We want to find the share of O replaced by S at which MgO (rock salt) has a lattice parameter a of 4.54 Å, give or take 0.05 Å. To get there we run PBE+D3(BJ) calculations in Quantum ESPRESSO 7.5. The settings we can run are 0, 25, 50 and 100 %, and those are the only ones available to us.

At 50 %, our first calculation comes out at 4.78 Å.
The result is too high, and we need a second point to know which way to move. At 25 % we get 4.53 Å.
Close enough, so no further runs are needed.
Between the runs, we can interpolate: exactly 4.54 Å would come at about 26.0 %.